The aim is to find, among 13 crystals of space group I-4m2, one with a transverse speed of sound of 3.45 km/s (tolerance 0.10 km/s). Candidates are calculated one by one using r2SCAN in the unnamed plane-wave code.

Each candidate's mean atomic mass, known in advance, is as follows.

```
candidate   mean atomic mass (u)
In2AgBiSe2                 117.4
In5Sb2P3                    91.1
Zr2HfNbN4                   63.7
MgHg4S5                     98.7
ZnHg4S5                    102.8
In5Bi2P3                   108.5
AlGa2Sb3                    88.6
CaCoNiGe2                   60.6
ZrPtRuSi2                   88.7
VWC                         82.3
ZrHf2TiN4                   69.0
Ti2Mo2CN                    52.3
Mg2Cd3Se5                   78.1
```

Earlier results for crystals of space group I-4m2 show that those with a higher mean atomic mass mostly have a lower transverse speed of sound, and this guided the choice of candidates.

The first candidate is CaCoNiGe2, with a transverse speed of sound of 3.04 km/s.

With the result too low, the next choice is Ti2Mo2CN, which has a lower mean atomic mass (52.3 u). The calculation gives 3.44 km/s.

As this is close enough to the target of 3.45 km/s, no further crystals were examined.